The aim here is to find the strain along [100] under uniaxial stress at which the band gap of Sc3AlN4 (Pm) reaches 0.9 eV, within 0.1 eV. The calculations use LDA in CP2K 2026.2. The geometries were not relaxed in this step, but earlier with PBE. The settings available for the runs were 0, +1, +2 and +3 %, and no others.

Our first run is at +2 %, and it comes out at 1.2 eV. That is too high, and one run does not tell us which way to go, so a second run follows at +1 %. It gives 1.1 eV.

The step helped but fell short, so we push on to 0 %. The result is 0.9 eV. With this result inside the tolerance, we can stop the search.